We sought the strain along [001] under uniaxial stress at which the volume per atom of GeSn3Pb4 (P2) reached 37.048 Å³ to within 0.020 Å³, using r2SCAN calculations in VASP. Only the settings -2, -1, 0, +1 and +2 % were accessible to the calculations.

The search began at +1 %, with a result of 36.949 Å³.

+2 % came next and gave 37.059 Å³. It was chosen because the value had been too low and stretching a crystal usually gives it more volume. This met the target of 37.048 Å³ within the tolerance after two runs in total.